Below, 11 crystals of three elements are examined one at a time until one has a density within 0.3 g/cm³ of 11.9 g/cm³. Each density is calculated with PW91 in VASP.

The table below gives the mean atomic mass of every candidate, which is known beforehand.

| candidate | structure | mean atomic mass (u) |
|---|---|---|
| LaNi2Si | R-3m | 71.1 |
| W2MoO9 | Cmmm | 50.6 |
| Ta2RuN3 | P-6 | 84.2 |
| KTaO3 | Amm2 | 53.6 |
| MgSc2O4 | spinel | 25.5 |
| CuAuSn2 | P-3m1 | 124.5 |
| Zn2SnO4 | spinel | 44.8 |
| MoTe2O9 | Cmmm | 41.3 |
| HfRuN2 | P-6m2 | 76.9 |
| TiWC | I-4m2 | 81.2 |
| IrRuGe | P6_3/mmc | 122.0 |

Among crystals of three elements, a higher mean atomic mass has mostly gone with a higher density in earlier results. We use this to pick the next candidate.

First we calculate IrRuGe, which gives 13.9 g/cm³. The result lies above the target, so the search moves to a lower mean atomic mass. Ta2RuN3, at 84.2 u, gives 12.1 g/cm³. So this is the crystal that was looked for, and no further candidates need to be checked.